### The formation energy of crystals that contain tantalum and the selection of a candidate

The question here is which of 10 crystals that contain tantalum has a formation energy of -2.115 eV/atom, within 0.100 eV/atom. The formation energy is calculated for one candidate at a time with PBEsol in GPAW. For each candidate, the volume per atom is already known from earlier calculations and is given in the following table.

```
candidate    structure  volume per atom (Å³)
HfTi2TaSi4          Pm                15.183
HfTaO4          P4/mmm                10.427
TaW2Si6           Fmmm                13.743
TaNb2VAs2P2     Pmn2_1                15.727
RbNaTa4O12       F-43m                15.993
TiTaCu6           Pmm2                12.749
Ti2TaGe3          P2/c                16.253
TaAlO4            Cmmm                10.405
Ba2TaRuO6        Fm-3m                13.101
K2TaNbO6         Fm-3m                12.668
```

Within crystals that contain tantalum, earlier results show that the formation energy is mostly higher where the volume per atom is larger. This tendency guides the selection.

Starting with K2TaNbO6, the calculation gives -2.666 eV/atom. Next comes TaW2Si6, chosen for its larger volume per atom of 13.743 Å³ because the last result was too low, and it yields -0.460 eV/atom. From a straight line through the last two points, a volume per atom of about 12.937 Å³ should meet the target. The nearest candidate left is Ba2TaRuO6, at 13.101 Å³, giving -2.542 eV/atom. Taken together, the three runs narrow the expected volume per atom of the wanted crystal to the range between 13.101 Å³ and 13.743 Å³, with -2.115 eV/atom as the aim. None of the candidates not yet tried lies in that range, so the search stops here. The closest value obtained was -2.542 eV/atom, for Ba2TaRuO6.